This brief seeks the share of Se replaced by S that brings the lattice parameter b of Sb2Se3 (Pnma) to 3.853 Å within 0.004 Å, using PBE+D3(BJ) in VASP 6.6.1. Calculations are restricted to 0, 16.7, 58.3, 91.7 and 100 %, with no values in between.

First run: 3.987 Å at 0 %. The first run used a setting at one end of the available range, and its value was too high. Only settings on one side therefore remain, and the next is 58.3 %, which gives 3.898 Å. A straight line through the last two runs reaches the target at about 87.8 %. The nearest available setting is 91.7 %, which gives 3.851 Å. The result is close enough to the target, and no further runs are needed.